### Adjusting share of Se replaced by S to bring Se (P3_121) to a target density

Question: at which share of Se replaced by S does the density of Se (P3_121) reach 2.36 g/cm³, within 0.20 g/cm³? I answer it with PBE+D3(BJ) calculations in VASP. I can only run the calculations at 0, 33.3, 66.7 and 100 %.

First run at 0 %: 5.37 g/cm³.

With the first run at an end of the range and its value too high, only settings on one side remain. I tried 33.3 % and got 4.40 g/cm³.

Right direction, too small a step. Next run at 100 %: 2.23 g/cm³.

Close enough to 2.36 g/cm³. I stop the search after three runs.

Interpolating between runs places exactly 2.36 g/cm³ near 96.0 %.